At what pressure does the effective hole mass of Ca2SiO4 (I4/mmm) reach 1.054 mₑ, within 0.004 mₑ? Calculations with PBEsol in VASP were used to find out. Bear in mind that we can only look at 0, 4, 8 and 16 GPa, since those are the settings for which runs can be done here.

The first run, at 0 GPa, gives 1.114 mₑ.

The first run sat at one end of the available settings and its value came out too high. That leaves only the settings on one side, so the next run uses 8 GPa, which gives 1.041 mₑ.

With the target bracketed by 0 GPa and 8 GPa, the next setting is 4 GPa, between them. The result is 1.052 mₑ.

That meets the target within the tolerance, which ends the search after three runs.

To hit 1.054 mₑ exactly, interpolation between the runs suggests a setting of about 3.87 GPa.

The table below lists every run described above, in the order in which they were made.

| pressure (GPa) | hole mass (mₑ) |
|---|---|
| 0 | 1.114 |
| 8 | 1.041 |
| 4 | 1.052 |